Determination of the biaxial strain in the (001) plane at which Al3Co (P4/mmm) attains a specified volume per atom

A value of the biaxial strain in the (001) plane is sought for which Al3Co (P4/mmm) has a volume per atom of 14.267 Å³, within 0.010 Å³. The volume per atom is calculated with MEAM using LAMMPS 22 Jul 2025. The available settings are restricted to 0, +0.8, +1.6 and +2.4 %.

At 0 %, a value of 14.093 Å³ is obtained. Because stretching a crystal usually gives it more volume, a value that is too low indicates on which side the search should continue. Accordingly, +1.6 % is tried next, and 14.273 Å³ is obtained. The tolerance is met, and no further runs are needed. In all, two runs were made.